### A search through crystals that contain zirconium for a given density

This search covers 8 crystals that contain zirconium. The goal is a density of 5.53 g/cm³, within 0.09 g/cm³. Candidates are calculated one at a time with TPSS in VASP. The table below lists the candidates with their known mean atomic mass.

```
candidate    structure  mean atomic mass (u)
ZrC          NiAs type                    52
ZrAlC2          P4/mmm                    36
ZrAl2PbO6          R32                    45
Zr2HfTiO8           P1                    45
Zr10AlIn6Sn      P-31m                    97
ZrHfN2           P-6m2                    74
Ca2ZrTiO6        Fm-3m                    32
ZrTiN2           P-6m2                    42
```

Earlier results for crystals that contain zirconium show a trend. Those with a higher mean atomic mass mostly have a higher density. We use this to choose the next candidate.

We begin with ZrTiN2, which gives 6.39 g/cm³.

Too high. We move to a lower mean atomic mass and choose Ca2ZrTiO6 (32 u). The result is 4.08 g/cm³.

The last two results give a linear estimate. The target should lie at a mean atomic mass of about 38 u. Among those left, ZrAlC2 is closest at 36 u. It yields 5.02 g/cm³.

Look at the range of mean atomic mass that the search points to. It runs from 36 u to 42 u. This range follows from the results so far and from the rule that guided the search. None of the remaining candidates lies in it. Of all crystals tried in the three runs, ZrAlC2 came nearest, at 5.02 g/cm³. So the search ends without finding the wanted crystal.